**Finding the strain along [100] under uniaxial stress that gives CoNiPt2Ge4 (Pm) the wanted uniaxial stress**

This section looks for the strain along [100] under uniaxial stress that brings the uniaxial stress of CoNiPt2Ge4 (Pm) to -1.288 GPa within 0.200 GPa. Each run is an r2SCAN calculation in VASP 6.6.1. You can pick from -1.6, -0.8, +0.8 and +1.6 %, and no other settings are possible for the runs.

The first run, at -1.6 %, gives -2.345 GPa. It helps to remember that more stretching needs more tensile stress. Our value is too low, so -0.8 % is the next setting on the right side, and it gives -1.218 GPa.

This is within the tolerance of the target, so the search stops here. Between the runs, an interpolation puts exactly -1.288 GPa at roughly -0.850 %.